# Strain along [100] under uniaxial stress required for a target minimum direct gap in RbLiTa2O6 (Pmm2)

This search determines the strain along [100] under uniaxial stress that gives RbLiTa2O6 (Pmm2) a minimum direct gap of 2.170 eV within 0.006 eV. Each run is a PBEsol calculation in VASP 6.6.1. Results can be obtained for -1, 0, +1 and +2 %, and for no setting in between or beyond.

A first run at -1 % yields 2.297 eV. The first run used the setting at one end of the range. Its value was too high. Only settings on one side are left, so +1 % is next. It gives 2.208 eV. A straight line through the last two runs reaches the target at about +1.9 %. The nearest available setting is +2 %, which gives 2.171 eV. With this result the target of 2.170 eV is met within the tolerance, after three runs in total.